To find a crystal among 14 platinum-doped crystals whose change in volume per atom equals 0.94 % within 0.10 %, we calculated the change in volume per atom candidate by candidate using PBEsol in the unnamed code.

Values of the distance to the site's neighbours for all candidates are available from earlier calculations and are listed below.

```
candidate  crystal structure                                                                defect  mean distance to neighbours (Å)
IrO2                  rutile                                            Pt-doped, cell of 24 atoms                            1.996
ZrO2                P4_2/nmc                                            Pt-doped, cell of 48 atoms                            2.005
ThPd                    Pnma                                            Pt-doped, cell of 32 atoms                            3.013
Co3NiSi4                  R3                                            Pt-doped, cell of 32 atoms                            2.593
TiCoMo                  Ima2                                            Pt-doped, cell of 24 atoms                            2.578
Ag                       fcc                                            Pt-doped, cell of 27 atoms                            2.848
Ta3Au                  Pm-3n                                            Pt-doped, cell of 32 atoms                            2.872
Ni9Sn2Sb              P4/mmm                                            Pt-doped, cell of 48 atoms                            2.658
MnAlFe2                 Immm  Pt-doped, +0.75% biaxial strain in the (100) plane, cell of 32 atoms                            2.516
BaNiO3                P6_3mc                                            Pt-doped, cell of 30 atoms                            2.011
GeO2                P4_2/mnm                                            Pt-doped, cell of 24 atoms                            1.975
AlRu               CsCl type                                            Pt-doped, cell of 32 atoms                            2.598
VIr3              Cu3Au type                                            Pt-doped, cell of 32 atoms                            2.701
Cu2ZnSnS4              I-42m                                            Pt-doped, cell of 32 atoms                            2.324
```

The choice of candidates was guided by earlier results for platinum-doped crystals, in which a larger distance to the site's neighbours mostly goes together with a smaller change in volume per atom.

For the first candidate, Pt-doped BaNiO3, we obtain a change in volume per atom of 2.90 %. The value exceeds the target, and we therefore selected Pt-doped VIr3, whose distance to the site's neighbours of 2.701 Å is larger. Its calculation gives 0.19 %. A straight line through the last two results puts the target at a distance to the site's neighbours of about 2.510 Å. Of the candidates left, Pt-doped MnAlFe2 comes nearest, with 2.516 Å. It gives 0.98 %. This candidate is accordingly the crystal in question, which brought the search to an end.